# Screening of crystals of three elements for a chosen density

Among 14 crystals of three elements, one with a density of 5.565 g/cm³ is sought. The tolerance is 0.200 g/cm³. Calculations use r2SCAN in GPAW and cover one candidate per run. The following table gives each candidate with its mean atomic mass, known beforehand.

| candidate | structure | mean atomic mass (u) |
|---|---|---|
| SrAgAs | P6_3/mmc | 90.1 |
| Cu2SiO4 | I-42m | 31.3 |
| TiVRu2 | Heusler | 75.2 |
| KNbO3 | cubic perovskite | 36.0 |
| V10Si3Pb3 | P-62m | 76.0 |
| HfSiO4 | P-3m1 | 45.1 |
| Al3CuAg | Cm | 50.5 |
| SrSnSe3 | cubic perovskite | 88.6 |
| Mg4Se3S | P-43m | 45.8 |
| Fe6NiPt | P-6m2 | 73.6 |
| InCu3O2 | Pmma | 56.2 |
| TiAlCu2 | Heusler | 50.5 |
| NaAgSe | P4/nmm | 69.9 |
| Ga4InSb5 | I-4 | 100.3 |

For crystals of three elements, earlier results link the mean atomic mass to the density. A higher mean atomic mass mostly means a higher density. Candidates are chosen accordingly.

Run 1: InCu3O2. Result: 6.045 g/cm³.

Too high. The next pick is Al3CuAg, whose mean atomic mass is lower, at 50.5 u. It gives 5.488 g/cm³.

The tolerance is met. This crystal is the result of the search.